Choice of a crystal among crystals of space group Cmmm that contain silicon by maximum zone-centre phonon frequency without LO shift

Which of 8 crystals of space group Cmmm that contain silicon has a maximum zone-centre phonon frequency without LO shift of 304.79 cm⁻¹, within 20.00 cm⁻¹? The maximum zone-centre phonon frequency without LO shift is calculated with WC in SIESTA, one candidate at a time.

Each candidate's volume per atom, as found in earlier calculations, appears in the table below.

| candidate | volume per atom (Å³) |
|---|---|
| SnSiO4 | 10.150 |
| NbSi | 15.591 |
| TiSiO4 | 9.169 |
| ZrSi | 17.725 |
| HfSi | 17.168 |
| SiGeO4 | 8.773 |
| ZrSiO4 | 10.345 |
| TiSi | 14.286 |

The search is guided by a trend seen in earlier results for crystals of space group Cmmm that contain silicon: where the volume per atom is larger, the maximum zone-centre phonon frequency without LO shift is mostly lower.

Starting with ZrSiO4, the result is 836.93 cm⁻¹. To lower the result, a crystal with a larger volume per atom is taken: HfSi (17.168 Å³). Its result is 317.91 cm⁻¹. Its result meets the target of 304.79 cm⁻¹ within the tolerance, and the search among the crystals ends.